Using r2SCAN in VASP, I searched 14 crystals that contain aluminium for a volume per atom of 18.95 Å³, within 0.70 Å³, one calculation at a time. Here is the mean atomic mass of each candidate, known in advance:

| candidate | mean atomic mass (u) |
|---|---|
| Al6CuPt2 (P-3m1) | 68.4 |
| YAl3N4 (Pm-3m) | 28.2 |
| LiAlGe (P4/nmm) | 35.5 |
| HfZnAl2N4 (Pm) | 44.2 |
| AlGa2N3 (Imm2) | 34.7 |
| AlGaTe2 (I4/mcm) | 88.0 |
| Al2GaIn5Sb2As6 (Pm) | 86.9 |
| BaTa2Al2Pb3O12 (I4mm) | 68.3 |
| YSc2AlN4 (P2/m) | 32.7 |
| ScAlGaInN4 (Pm) | 39.1 |
| MgAl4CdO8 (F-43m) | 26.6 |
| Al3Sb2As (P3m1) | 66.6 |
| La2AlSi (Amm2) | 83.2 |
| AlGaH6 (Imma) | 12.8 |

Earlier results offer a useful hint for crystals that contain aluminium. Those with a higher mean atomic mass mostly also have a larger volume per atom, so I chose with that in mind.

I started with YAl3N4, which gives 10.33 Å³. Since the value is too low, I chose Al3Sb2As, with a mean atomic mass of 66.6 u, which is higher. The result is 27.26 Å³. Drawing a straight line through the last two results, I expect the target near a mean atomic mass of 47.8 u. The closest candidate left is HfZnAl2N4, at 44.2 u, which gives 11.88 Å³. After three runs, the search ends without a match. Going by the results so far and the rule I used to steer the search, the crystal I was after should have a mean atomic mass between 44.2 u and 66.6 u. Yet none of the candidates I had not tried falls in that range. The closest I came was HfZnAl2N4, at 11.88 Å³.